### Screening crystals of three elements by minimum direct gap

Here the task is to find, among 9 crystals of three elements, a crystal with a minimum direct gap of 2.076 eV, within 0.200 eV. The minimum direct gap is calculated in the unnamed plane-wave code with PBEsol, candidate by candidate. Previous calculations provide the mean nearest-neighbour distance for all candidates.

\begin{tabular}{lrr}
\hline
candidate & structure & mean nearest-neighbour distance (Å) \\
\hline
ZrHf3S8 & Amm2 & 2.52 \\
B3Sb2As & P3m1 & 2.17 \\
Sc4Ga3N7 & C2/m & 2.10 \\
CsAs4F13 & I-4 & 1.88 \\
ZrHf3O8 & P-42m & 2.06 \\
Al3InP4 & Amm2 & 2.38 \\
InAgO2 & R-3m & 2.09 \\
CdPtF6 & R-3 & 1.98 \\
TaAlO4 & Cmc2\_1 & 1.84 \\
\hline
\end{tabular}

For crystals of three elements, previous results indicate that the minimum direct gap is mostly smaller where the mean nearest-neighbour distance is larger. The search uses this to select candidates.

The search starts with ZrHf3S8, which gives 0.675 eV. Since the value is too low, Al3InP4 is chosen next for its smaller mean nearest-neighbour distance of 2.38 Å. It yields 1.378 eV. A linear estimate from the last two results places the target near a mean nearest-neighbour distance of 2.24 Å. The closest remaining candidate is B3Sb2As, at 2.17 Å, which yields 0.414 eV. The value for B3Sb2As departs from the target, which the rule of thumb did not predict. The mean nearest-neighbour distance is thus not all that counts, and the search proceeds. To raise the value, a crystal with a smaller mean nearest-neighbour distance is needed. CdPtF6, with 1.98 Å, gives 2.198 eV. With this result the search is complete after four runs, and this crystal is the one sought.